The task is to find the biaxial strain in the (010) plane at which Ba2Ta2O7 (Imma) has a density of 7.54 g/cm³, within 0.01 g/cm³. Calculations with r2SCAN, run in VASP 6.6.1, provide the answer. The available runs cover 0, +0.75, +1.5 and +2.25 % and nothing in between.

The search opens at 0 %, where the result is 7.61 g/cm³. So far the result is too high, and stretching a crystal usually lowers its density. That points the search toward +1.5 %, where the value becomes 7.48 g/cm³. A linear estimate based on the last two runs lands at about +0.81 %, so the next run uses +0.75 %, the nearest available setting. It gives 7.54 g/cm³. This result falls inside the tolerance, and the search stops here.

Listed below, in order of execution, are the runs that the text has just walked through.

| strain (%) | density (g/cm³) |
|---|---|
| 0 | 7.61 |
| 1.5 | 7.48 |
| 0.75 | 7.54 |